### Selection of a crystal with a target effective hole mass from crystals of four elements

Which of 14 crystals of four elements has an effective hole mass of 2.883 mₑ, within 0.070 mₑ? The candidates are calculated one by one with PBE in CP2K 2026.2. The crystal structures used here had previously been relaxed with r2SCAN. Earlier calculations provide the band gap for each candidate, as given in the following table.

| candidate | structure | band gap (eV) |
|---|---|---|
| Mg3Zn3Ga4N8 | C2 | 1.06 |
| Zn4SiGeO8 | P3m1 | 1.95 |
| AlGaIn4N6 | Cm | 0.50 |
| Ba2ZrTiO6 | Fm-3m | 2.29 |
| Ba3HfTi2O9 | P-3m1 | 2.10 |
| Mg2GeSnO6 | R3 | 3.26 |
| Zr2SiGeO8 | Imm2 | 2.40 |
| LaAl2Bi5O12 | Cm | 2.48 |
| NaSn2BiO6 | P4mm | 1.09 |
| LiScAg2Cl6 | Fm-3m | 1.64 |
| Si6GeSnO16 | C2 | 4.16 |
| SiGeSn2O8 | Imm2 | 1.75 |
| SiGeSnS6 | Cc | 1.78 |
| KTiTlF6 | P3m1 | 3.70 |

For crystals of four elements, earlier results indicate that the effective hole mass is mostly larger where the band gap is larger. The choice of the next candidate follows this.

For KTiTlF6, the first candidate, the calculated effective hole mass is 2.019 mₑ. This is too low, so a crystal with a larger band gap is taken next: Si6GeSnO16, whose band gap is 4.16 eV. It gives 2.888 mₑ. The result matches the target of 2.883 mₑ, so this is the crystal that was looked for.